This section asks what biaxial strain in the (0001) plane brings the volume per atom of Y2C (R-3m) to 22.9 Å³. A tolerance of 0.1 Å³ applies, and the calculations use PBEsol in the unnamed plane-wave code. Calculations are available only at 0, +1.5, +3 and +4.5 %.

The initial run is made at 0 % and gives 22.3 Å³.

Because stretching a crystal usually gives it more volume, the search can respond to a value that is too low in a definite way. It continues with +1.5 %. That run gives 22.8 Å³.

This meets the target of 22.9 Å³ within the tolerance. Two runs were needed in total.